## Band gap among crystals that contain germanium

Out of 10 crystals that contain germanium, which one has a band gap of 4.48 eV (within 0.30 eV)? To find out, we calculated the band gap for the candidates one after the other, using G0W0@PBE in VASP. We did not relax the structures in this step. They had already been relaxed with PBEsol. To guide the search, the table shows the known mean atomic mass of each candidate.

```
candidate   structure  mean atomic mass (u)
HfSiGeSnO8         Pm                    44
GeSnTe2            Cm                   112
SiGeO4         C222_1                    27
GeSnO4           Pmma                    43
GeC3O8             C2                    20
GePbC2           P3m1                    76
Si2Ge3Sn         Imm2                    65
TiGeO3           P4mm                    34
Ge2SnO6            C2                    40
TiGeO4          I-4m2                    31
```

Previous results for crystals that contain germanium suggest that the mean atomic mass and the band gap tend to move in opposite directions: a higher mean atomic mass mostly means a smaller band gap. We let this guide our choice.

The first candidate is GeSnTe2, and its band gap comes out as 0.34 eV. The result is too low. Si2Ge3Sn, with a mean atomic mass of 65 u, is a candidate with a lower mean atomic mass, and it gives 0.71 eV. Since this is too low, the next candidate should have a lower mean atomic mass. We chose GeC3O8 (20 u) and got 7.10 eV. A straight line through the last two results puts the target at a mean atomic mass of about 38 u. Of the candidates left, Ge2SnO6 comes nearest (40 u), and it gives 4.66 eV. Since this is within the tolerance of the target, we can stop here.